# Tuning the lattice parameter b of W4Si3Ge5 (Imm2) by pressure

For W4Si3Ge5 (Imm2), the lattice parameter b should reach 9.1311 Å, give or take 0.0100 Å. The setting varied is the pressure, and each run uses HSE06 in the unnamed code. Runs are available only at the following settings: 0, 5, 10 and 15 GPa.

The first calculation is done at 0 GPa and comes out at 9.2641 Å.

At this point the value is too high. We know that pressure usually shortens the lattice parameters. Following that, the next choice is 10 GPa, and the result is 9.1273 Å. That is within the tolerance of the target, so the search ends after two runs in total.